Using PBE in VASP 6.6.1, I looked for the biaxial strain in the (11-20) plane at which the minimum direct gap of Mg2PBr (R3m) equals 0.341 eV to within 0.008 eV. Only the following settings could be computed: -3, -2, -1 and 0 %.

My first run, at 0 %, gives 0.439 eV. At the edge of the available range, the first setting gives a value above the target. The search is thus restricted to one side. Setting -1 % is tried next and yields 0.386 eV. Fitting a straight line to the last two runs points to about -1.8 %. The nearest setting, -2 %, gives 0.336 eV. This is within the tolerance, so the search is over.

For completeness, here are all the runs described above, in the order I made them.

```
strain (%)  minimum direct gap (eV)
0                             0.439
-1                            0.386
-2                            0.336
```